### Which biaxial strain in the (001) plane gives Ag5BrCl4 (C2/m) the minimum direct gap we want?

For Ag5BrCl4 (C2/m), which biaxial strain in the (001) plane gives a minimum direct gap of 0.86 eV, within 0.01 eV? I find out by running PBEsol calculations in VASP. Runs are available at -3, -1.5, 0, +1.5 and +3 % and at no other setting.

At -3 %, the first result is 0.82 eV.

Too low on the first run, at a setting that cannot be pushed further: so the remaining candidates all lie on one side. The next run uses -1.5 % and gives 0.86 eV.

The result lies within the tolerance, so I am done after two runs.